It is to be determined at which share of Se replaced by Te the mean nearest-neighbour distance of Ga2SeS (single layer) reaches 2.43 Å, within 0.01 Å. This is answered by calculations with PBE in Quantum ESPRESSO. The available settings are limited to 0, 33.3, 66.7 and 100 %, and no runs are possible at other values.

The search is started at 66.7 %, where 2.47 Å is found. With the value too high and the direction unknown, the next run is placed at 0 %, where 2.43 Å is found. The target is thereby met within the tolerance, so no further runs are made.